# The share of P replaced by N at which AlGa2InP4 (P-42m) reaches a chosen volume per atom

Using PBEsol as run in Quantum ESPRESSO 7.5, calculations are performed for AlGa2InP4 (P-42m) at several values of the share of P replaced by N until its volume per atom lies within 0.400 Å³ of 21.380 Å³. For this question, the available settings are 0, 25, 50 and 75 %. Runs at any setting in between cannot be made.

Starting at 50 %, the calculation returns 16.267 Å³. The result so far is too low, but with only one point the direction of change is not yet known. A second run at 25 % gives 18.687 Å³.

The last step went in the right direction but not far enough, so the next run is made further on, at 0 %. It gives 21.387 Å³. This is close enough to the target to end the search, which took three runs in total.

Each of the runs mentioned above is listed in the table that follows, in the order of calculation.

```
share replaced (%),volume per atom (Å³)
50,16.267
25,18.687
0,21.387
```